**Maximum zone-centre phonon frequency without LO shift of Li2ZrTeO6 (R3) as a function of biaxial strain in the (0001) plane**

At what biaxial strain in the (0001) plane does the maximum zone-centre phonon frequency without LO shift of Li2ZrTeO6 (R3) reach 763.0 cm⁻¹, within 0.9 cm⁻¹? Calculations with PBE in VASP 6.6.1 are used to answer this. Calculations are available only at -1.6, -0.8, 0, +0.8 and +1.6 %.

A first calculation at -1.6 % gives 776.5 cm⁻¹. The value from the first run, at the end of the range, is too high. The search therefore continues on the one remaining side with 0 %, which yields 767.3 cm⁻¹. A straight line through the two latest runs meets the target at roughly +0.75 %. The next run is therefore at +0.8 %, the nearest available setting, giving 762.8 cm⁻¹. This meets the target of 763.0 cm⁻¹ within the tolerance, and no further runs are needed.

Below, the runs described in this section are listed in the order of execution.

```
strain (%)  max. phonon at Γ, no LO shift (cm⁻¹)
-1.6                                       776.5
0                                          767.3
0.8                                        762.8
```